Which of 13 crystals of three elements has a shear modulus of 45.98 GPa, within 6.00 GPa? The shear modulus is calculated for one candidate at a time with PET-OMAD-S in UPET. Earlier calculations give the volume per atom of each candidate, as listed below.

| candidate | structure | volume per atom (Å³) |
|---|---|---|
| Cd2AsP3 | C2 | 22.4 |
| Ta3NbC4 | P4/mmm | 11.0 |
| TaBeSi | P6_3/mmc | 12.7 |
| AgGaS2 | I-42d | 21.0 |
| Zn4Te3Se | Amm2 | 26.6 |
| Mg5TeS4 | I4/m | 19.1 |
| CaMg2As2 | P-3m1 | 22.9 |
| Pb3Te2S | P-3m1 | 30.7 |
| HfMoN2 | C2/m | 10.8 |
| TlBiS2 | R-3m | 26.1 |
| HfMoN | I-4m2 | 13.2 |
| Al3BN4 | P-43m | 9.2 |
| KTaO3 | cubic perovskite | 12.7 |

Earlier results for crystals of three elements show that those with a larger volume per atom mostly have a lower shear modulus. This guides the choice of the next candidate.

The search starts with Pb3Te2S, whose shear modulus comes out as 19.15 GPa. Too low, so Zn4Te3Se is tried next, with a smaller volume per atom of 26.6 Å³. Its result is 23.41 GPa. The value falls short of the target. Next is CaMg2As2, which has a smaller volume per atom (22.9 Å³), and it gives 36.05 GPa. Joining the last two results with a straight line points to a volume per atom of roughly 20.0 Å³. Of those left, Mg5TeS4, at 19.1 Å³, is nearest. It gives 44.27 GPa. That matches the target of 45.98 GPa, and the search stops with this crystal.